The aim here is to find, among 12 crystals that contain niobium, one with a Young's modulus of 192.6 GPa to within 7.0 GPa. Each candidate is calculated in turn using PET-OMAD-S in UPET. The table below summarizes what earlier calculations give for the formation energy of each candidate.

```
candidate     structure  formation energy (eV/atom)
Ta2Nb2C3N          Cmm2                     -0.5575
Ti4TaNbRu6         Amm2                     -0.5869
ZrHfTi2Nb2N6       P3m1                     -1.6863
NbW3               P2/m                     -0.0302
HfNbV2N4          P-6m2                     -1.3734
Nb4C3N2            C2/m                     -0.5391
NbV5C3             P31m                     -0.5247
Hf3NbN4            Cmmm                     -1.7562
NbSi3Ge2C2           Cm                      0.0477
TaNbN                Cm                     -1.0827
ZrTi2NbSi8         Amm2                     -0.6572
Hf6NbC4N3           R3m                     -1.3277
```

For crystals that contain niobium, a higher formation energy has mostly gone along with a lower Young's modulus in earlier results. That trend guides which candidate to try.

The search opens with HfNbV2N4, and its Young's modulus is 396.4 GPa. With the result above the target, we try NbW3, whose formation energy of -0.0302 eV/atom is higher. Its result is 260.1 GPa. Too high, so a higher formation energy is called for. The next choice is NbSi3Ge2C2, at 0.0477 eV/atom, and it yields 190.0 GPa. That settles it: this is the crystal the search set out to find.